### A target minimum direct gap among crystals of four elements

Using LDA in Elk, we calculate the minimum direct gap of 10 crystals of four elements one at a time until one lies within 0.07 eV of 2.34 eV. The geometries used here come from earlier relaxations with r2SCAN.

The following table gives the known mean atomic mass for each candidate.

```
candidate  structure  mean atomic mass (u)
Li5PS4Cl2       Amm2                    22
AlInSbP         Pmm2                    74
YAgTeS          Pmm2                    89
ScNbPb2O6     P4/mmm                    65
CuCSN            R3m                    30
AlInAsP         Pmm2                    62
K2Na2I2O      I4/mmm                    56
MgZrAlIr       F-43m                    84
TaPbNO2       P4/mmm                    87
Mg2InAgS4      I-42m                    50
```

Earlier results for crystals of four elements suggest a rule. Those with a higher mean atomic mass mostly show a smaller minimum direct gap, and this steers the choice.

We start with Mg2InAgS4 and obtain a minimum direct gap of 1.52 eV.

Since the value is below the target, the next choice is CuCSN, whose mean atomic mass is lower at 30 u. The result is 2.31 eV.

This is the crystal the search was looking for.